Screening films that contain aluminium by electron affinity

We look for a crystal among 11 films that contain aluminium whose electron affinity is 2.668 eV, within 0.060 eV. The electron affinity is calculated with SCAN, using VASP, for one candidate after the other. For the structure relaxation, PBE was used, which is not the method behind the values shown here. Earlier calculations give the band gap for every candidate, as shown in the following table.

\begin{tabular}{lrrr}
\hline
candidate & crystal structure & film & band gap (eV) \\
\hline
AlInAs2(11-20) & R3m & 8.4 Å & 1.48 \\
AlB2N3(100) & I-4m2 & 8.2 Å & 1.87 \\
Al3Sb2As(11-20) & P3m1 & 6.4 Å & 0.28 \\
AlInBiSb(11-20) & R3m & 9.2 Å & 0.73 \\
MgAlGaO4(11-20) & R3m & 7.9 Å & 2.84 \\
AlGa2Sb2As(100) & Imm2 & 4.3 Å & 0.92 \\
YAl3N4(100) & C2/m & 19.8 Å & 1.39 \\
AlN(11-20) & wurtzite & 9.4 Å & 3.44 \\
AlCuS2(110) & I-42d & 9.4 Å & 1.72 \\
AlGaInAs3(11-20) & P3m1 & 10.4 Å & 1.11 \\
AlGa2AsPN(010) & – & 7 Å, As at the surface & 2.04 \\
\hline
\end{tabular}

In earlier results for films that contain aluminium, the band gap and the electron affinity mostly move in opposite directions, so a larger band gap points to a smaller electron affinity. This guides the choice.

First, we calculate AlInAs2(11-20). The result is 3.916 eV. The value lies above the target. We therefore choose a crystal with a larger band gap, namely MgAlGaO4(11-20) (2.84 eV), which gives 3.247 eV. That is too high. Moving to a larger band gap, we take AlN(11-20), whose band gap is 3.44 eV. Its result is 2.642 eV. With a result this close to 2.668 eV, this crystal is the answer, found after three runs.